This workflow looks for the share of O replaced by S that brings the volume per atom of Ge2SnO6 (C2) to 24.18 Å³, with a tolerance of 0.50 Å³. The calculations use PBEsol in GPAW 26.7.0. Runs are available only at the following settings: 0, 33.3, 66.7, 83.3 and 100 %.

A first run is made at 33.3 %. It gives 17.55 Å³. The value so far is too low, but one run gives no direction. A second run at 0 % gives 14.67 Å³.

The last step went the wrong way, so the next run is at 66.7 %, on the other side. It gives 21.35 Å³. The last two results define a straight line that reaches the target at about 95 %. Since the closest setting available is 100 %, the next run uses it and gives 23.92 Å³. With this result inside the tolerance, the workflow stops, having used four runs in total.